# A target density of states near the Fermi level among crystals of three elements

The task is to find, among 14 crystals of three elements, a crystal whose density of states near the Fermi level is 0.35 states/eV per atom within 0.02 states/eV per atom. The calculations use r2SCAN in the unnamed plane-wave code. They are done one candidate at a time. The geometries come from an earlier relaxation with rVV10. The mean atomic mass is available for all candidates:

| candidate | mean atomic mass (u) |
|---|---|
| CoPbH3 (Cmcm) | 54 |
| HfVS4 (C2/m) | 60 |
| NbMoTe4 (P-6m2) | 117 |
| PtMoTe4 (P-6m2) | 134 |
| TaWSe4 (P-6m2) | 113 |
| IrOsSe4 (P2/m) | 116 |
| AlBAs2 (P-3m1) | 47 |
| VPtTe4 (P2/m) | 126 |
| CdGeSe3 (R3m) | 84 |
| TiSnSe4 (P2/m) | 80 |
| AlBAs2 (P3m1) | 47 |
| IrOsTe4 (P2/m) | 149 |
| Al2PN (P-3m1) | 25 |
| RuPBr (P-6m2) | 71 |

The trend holds within crystals of three elements. Earlier results link a higher mean atomic mass to a higher density of states near the Fermi level in most cases. So the mean atomic mass guides the choice.

We calculate RuPBr first. Its density of states near the Fermi level is 0.54 states/eV per atom.

We are above the target. We pick a crystal with a lower mean atomic mass. That is Al2PN, with 25 u, and it gives 0.20 states/eV per atom.

We are below the target. We pick a crystal with a higher mean atomic mass. That is CoPbH3, with 54 u, and it gives 0.46 states/eV per atom.

The last result is too high. So the next candidate has a lower mean atomic mass: AlBAs2 (P-3m1), at 47 u. It gives 0.35 states/eV per atom.

This is the crystal we wanted. No further candidates are needed.